Target: a density of states near the Fermi level of 0.284 states/eV per atom, within 0.020 states/eV per atom, among 11 crystals that contain platinum. Candidates were calculated one by one with optB88-vdW in CP2K 2026.2.

Earlier calculations give the mean nearest-neighbour distance of each candidate:

```
candidate	structure	mean nearest-neighbour distance (Å)
Pt4SiGe3	Pm	2.494
PtSeS	I2_12_12_1	2.371
PtW	P4/mmm	2.741
PtGe3Se2S2	Imm2	2.578
AlPt	CsCl type	2.679
ZnPtTeSe	P4/mmm	2.764
ScPt	CsCl type	2.852
PdPtSi2	P2_1/m	2.451
Pt2SiGe	Pmma	2.521
Li2AlPt	F-43m	2.624
AgPt2	I4/mmm	2.797
```

Going by earlier results for crystals that contain platinum, candidates with a larger mean nearest-neighbour distance should mostly have a higher density of states near the Fermi level, so the choice is made on that basis. The first candidate is Li2AlPt, with a density of states near the Fermi level of 0.342 states/eV per atom. Too high. A smaller mean nearest-neighbour distance should help, so PtGe3Se2S2 (2.578 Å) comes next, giving 0.288 states/eV per atom. This crystal matches the target of 0.284 states/eV per atom, and the search stops.